## Crystals of four elements: search by band gap

Which of the 11 crystals of four elements has a band gap of 4.34 eV, to within 0.20 eV? Calculations with r2SCAN in the unnamed plane-wave code answer this, taking one candidate at a time. Earlier calculations give the following values of formation energy for the candidates.

| candidate | structure | formation energy (eV/atom) |
|---|---|---|
| SiGe2SnO8 | Imm2 | -2.026 |
| Al4SiSnO10 | Amm2 | -2.869 |
| BaSrCd4Sb4 | P2/m | -0.671 |
| Hf2TiNbN2 | Amm2 | -1.290 |
| Si2GeCO8 | C2 | -2.133 |
| Al3GaInP5 | R3m | -0.606 |
| Ba2GaOsO6 | Fm-3m | -2.248 |
| Zn2SnTe2Se | Cm | -0.404 |
| BaTi2PbO6 | Pmm2 | -2.976 |
| MgCd3HgSe5 | Cm | -0.797 |
| Zr2Mo2SiC3 | P6_3mc | -0.543 |

Earlier results for crystals of four elements show that those with a higher formation energy mostly have a smaller band gap. This guides the choice of the next candidate. Run 1: BaSrCd4Sb4, 0.27 eV. Too low. Next: Al4SiSnO10, with a lower formation energy (-2.869 eV/atom). Result: 4.48 eV. This is the crystal sought. The search is complete after two runs.